**Sr2ZnWO6 (Fm-3m): adjusting the pressure to reach a set band gap**

For Sr2ZnWO6 (Fm-3m), we look for the pressure at which the band gap comes to 3.08 eV, allowing a deviation of 0.01 eV. Each run uses r2SCAN+rVV10 in VASP. Calculations are available only at the following settings: 0, 2, 4 and 8 GPa.

Starting at 0 GPa, the calculation yields 3.22 eV. Here the first result is too high, and it came from an extreme setting. That leaves settings on one side only. Taking 4 GPa next, we obtain 3.15 eV. The linear estimate from the last two runs is about 8.0 GPa. Taking the nearest setting, 8 GPa, we find 3.08 eV. We have reached the target of 3.08 eV within the tolerance, so we stop.